### Which of the crystals that contain germanium has the wanted maximum zone-centre phonon frequency without LO shift

Question: which of 13 crystals that contain germanium has a maximum zone-centre phonon frequency without LO shift of 936.69 cm⁻¹, within 30.00 cm⁻¹? The maximum zone-centre phonon frequency without LO shift is calculated with PET-OMAD-S in UPET 0.3.1, one candidate at a time. For all candidates, the mean atomic mass is already available:

| candidate | structure | mean atomic mass (u) |
|---|---|---|
| Ti3AlGe | Pm-3m | 48.64 |
| Si4Ge4SnC | R3m | 53.36 |
| AuGe2SbTe5 | P3m1 | 122.44 |
| ZnCu2GeSe4 | I-42m | 72.62 |
| GeO2 | R32 | 34.88 |
| Ge5C | I-4m2 | 62.53 |
| WSiGe | Cmmm | 94.85 |
| Si2Ge3Sn | Imm2 | 65.46 |
| InAuGe | half-Heusler | 128.14 |
| GePb4C3 | Amm2 | 117.18 |
| Si5Ge6Pb | P-4m2 | 65.28 |
| NbSi3Ge2C2 | Cmm2 | 43.31 |
| Hf3Si5Ge4C4 | Pm | 63.40 |

In earlier results for crystals that contain germanium, mean atomic masses and maximum zone-centre phonon frequencies without LO shift mostly move in opposite directions. A higher mean atomic mass thus suggests a lower maximum zone-centre phonon frequency without LO shift.

The first candidate is GePb4C3. Its maximum zone-centre phonon frequency without LO shift comes out as 476.40 cm⁻¹. The value falls short of the target, so the choice moves to a lower mean atomic mass. Ge5C (62.53 u) gives 517.66 cm⁻¹. Since the value is too low, the next candidate has a lower mean atomic mass: NbSi3Ge2C2, with 43.31 u. Result: 754.36 cm⁻¹. The result is below the target. A lower mean atomic mass is needed, so GeO2 (34.88 u) comes next and gives 950.87 cm⁻¹. This crystal meets the target 936.69 cm⁻¹, and the search ends.